Search for a net spin moment per atom target among crystals that contain iron

The task is to find, among 12 crystals that contain iron, one with a net spin moment per atom within 0.040 μB of 1.043 μB. Each candidate requires a separate rSCAN calculation in VASP. The geometries were taken from a prior relaxation with PBE. The table lists the density of states near the Fermi level of each candidate as obtained in earlier calculations.

```
candidate    structure  DOS within 0.2 eV of the Fermi level (states/eV per atom)
FePd3           I4/mmm                                                      0.543
ZnFeNiSn          P4mm                                                      0.528
FeCoNi2           Cmmm                                                      0.627
FeNi2Pt           P4mm                                                      1.040
NbFePb2O6         Amm2                                                      0.087
FeCoPd2           Cmmm                                                      0.694
Fe2TeSe          P-6m2                                                      0.875
ScTaFe3Pt3       P-4m2                                                      0.396
Ba2NbFeO6         Amm2                                                      0.140
Fe2CoPd          P-6m2                                                      1.130
FePd3       Cu3Au type                                                      0.618
Li2FeTe2         P-4m2                                                      0.229
```

The choice is guided by earlier results for crystals that contain iron, in which a higher density of states near the Fermi level was mostly accompanied by a larger net spin moment per atom.

Starting with Ba2NbFeO6, the calculated net spin moment per atom is 0.472 μB.

The result falls short of the target. The next candidate has a higher density of states near the Fermi level: ZnFeNiSn (0.528 states/eV per atom), giving 0.676 μB.

Too low. Next: FeCoNi2, with a higher density of states near the Fermi level (0.627 states/eV per atom). Result: 1.540 μB.

A linear estimate gives about 0.570 states/eV per atom for the density of states near the Fermi level required. Among the candidates not yet calculated, FePd3 (I4/mmm) is closest at 0.543 states/eV per atom. Its result is 1.043 μB.

The target of 1.043 μB is met by FePd3 (I4/mmm), at 1.043 μB, after four runs.